The aim here is to find the strain along [100] under uniaxial stress at which the band gap of SiGe2SnO8 (Cmmm) reaches 1.770 eV, to within 0.005 eV. This was done with calculations using LDA in SIESTA. Only a fixed set of settings was available for the calculations, namely -1.5, -1, -0.5 and 0 %, so the answer has to be one of these.

Starting at 0 % gives a value of 1.668 eV.
The first run used the setting at one end of the available range, and the value it gave was too low. This meant that only the settings on one side of it were left to try, so the next run used -1 %, which gave 1.737 eV.
The last two runs, joined by a straight line, point to about -1.48 %. At -1.5 %, the closest setting to that, the value is 1.772 eV.
The result is within the tolerance of the target, so the search finished after three runs.